## Target strain normal to the plane of W2MoO9 (Cmmm) and the corresponding biaxial strain in the (001) plane

This memo sets out a search for the biaxial strain in the (001) plane giving W2MoO9 (Cmmm) a strain normal to the plane of -0.08 % within 0.02 %, using PET-OMAD-S calculations in UPET 0.3.1. Calculations can only be run at the following settings: -1.6, -0.8, +0.8 and +1.6 %.

Starting at +1.6 %, the value obtained is -0.19 %.

The result stands too low, and a crystal that is stretched in a plane usually gets thinner across it. On that basis +0.8 % is chosen next and gives -0.09 %.

That lies within tolerance, and no further runs are needed.